Our question: among 14 crystals that contain cobalt, which one has a quasiparticle mass enhancement of 2.283, to within 0.050? Each candidate is calculated separately with PBEsol+DMFT in w2dynamics. The structures used here were relaxed beforehand with PBEsol, another method. The DMFT results are for the paramagnetic state at 600 K.

Earlier calculations give the maximum instantaneous d-shell moment for every candidate, as shown in the following table.

| candidate | max. instantaneous moment of a d shell (μB) |
|---|---|
| Co3Pd2 (P-3m1) | 1.775 |
| CaCoNiSn2 (I-4m2) | 1.450 |
| Fe3Co5 (I4/mmm) | 2.299 |
| Sc2GaCo (P4/mmm) | 1.493 |
| Al4Co3Ni2Ru3 (P2/m) | 1.463 |
| Ga2CoNi (P4/mmm) | 1.376 |
| CoNi (R-3m) | 1.635 |
| Ti2NbCo4Ag (P2/m) | 1.746 |
| CoNi2 (CdI2 type) | 1.655 |
| Co3Ni4Cu (P2/m) | 1.696 |
| Co3InN (Pm-3m) | 1.481 |
| TiCo2Sn (Heusler) | 1.592 |
| FeCo (Amm2) | 1.958 |
| CaCo2O6 (P-31m) | 1.987 |

Among crystals that contain cobalt, earlier results show that the quasiparticle mass enhancement is mostly larger when the maximum instantaneous d-shell moment is larger. This guides our choice of candidate. To begin, we take Al4Co3Ni2Ru3, which gives 1.534. Since the value falls short, we look for a larger maximum instantaneous d-shell moment. Co3Pd2 has 1.775 μB, and its result is 2.445. A linear estimate from the last two results suggests a maximum instantaneous d-shell moment of about 1.720 μB. Among the crystals still left, Co3Ni4Cu is nearest, at 1.696 μB. Its result is 2.629. Against our expectation, Co3Ni4Cu gives a result further from the target. Clearly more than the maximum instantaneous d-shell moment matters here, and we carry on. We are above the target, so we go to Sc2GaCo, whose maximum instantaneous d-shell moment of 1.493 μB is smaller. This gives 1.585. From a linear estimate through the last two points, the target lay near a maximum instantaneous d-shell moment of 1.629 μB. The nearest candidate left was CoNi, with 1.635 μB. Its result was 2.249. The search ends with CoNi, at 2.249. That meets the target, and it needed five runs.